Search for the share of S replaced by Te that brings the density of PtS2 (CdI2 type) to 8.7 g/cm³, within 0.2 g/cm³. The values are calculated with r2SCAN+D3(BJ) in VASP. Only the following settings are available: 0, 25, 62.5, 87.5 and 100 %.

A first calculation at 25 % yields 8.2 g/cm³. This is too low. One run does not show the direction. A second run at 0 % gives 7.8 g/cm³. By a linear estimate the target lies near 56 %. The nearest setting available is 62.5 %. Result: 9.4 g/cm³. The target of 8.7 g/cm³ sits between two neighbouring settings, 25 % and 62.5 %. Neither result is within the tolerance. The best available choice is 25 %, which gives 8.2 g/cm³. A linear estimate places the target at about 41 %.

The table lists all runs described above, in the order they were made.

```
share replaced (%)  density (g/cm³)
25                              8.2
0                               7.8
62.5                            9.4
```